# Selection of crystals of space group I-4m2 by effective hole mass

Which of 11 crystals of space group I-4m2 has an effective hole mass of 5.22 mₑ, within a tolerance of 0.10 mₑ? To answer this, the effective hole mass is computed for each candidate in turn with PBEsol in GPAW 26.7.0.

Previous calculations have established the minimum direct gap of each candidate, and these values are summarized in the table.

```
candidate  minimum direct gap (eV)
Sc2GeSe4                       0.6
Mg3TeSe2                       2.0
LaTaSi2O8                      3.2
YNbO4                          2.4
Zn3Te2S                        1.0
Cd3Te2S                        0.5
MgZn2SeS2                      1.9
Al2InAs3                       1.0
KLiHgTe2                       0.6
ZrTiO4                         2.5
HfSiO4                         4.0
```

Earlier results for crystals of space group I-4m2 show that those with a larger minimum direct gap mostly have a larger effective hole mass, and this tendency guides the choice of candidates.

1. The first calculation concerns Sc2GeSe4 and yields an effective hole mass of 0.46 mₑ.
2. As the result is too low, HfSiO4 is chosen next, its minimum direct gap of 4.0 eV being larger. It produces 5.21 mₑ.

The value lies within the tolerance of the target, and the crystal sought has been identified after two runs.